On the share of Te replaced by Se required for a given mean nearest-neighbour distance of MoTe2 (single layer)

The question considered here is which share of Te replaced by Se gives MoTe2 (single layer) a mean nearest-neighbour distance of 2.577 Å, to within 0.010 Å. It is answered with Stillinger-Weber calculations carried out in LAMMPS. The set of settings at which calculations were possible is limited to 0, 33.3, 66.7, 83.3 and 100 %.

The first calculation, at 100 %, gives 2.529 Å. A value that is too low at an extreme setting leaves only one direction open. Accordingly, 83.3 % was examined next, and it gave 2.552 Å. The last two results, joined by a straight line, indicate a setting of about 65 %. The next run uses the closest available value, 66.7 %, and gives 2.576 Å. The target is thus reached within the tolerance, and the search ends here.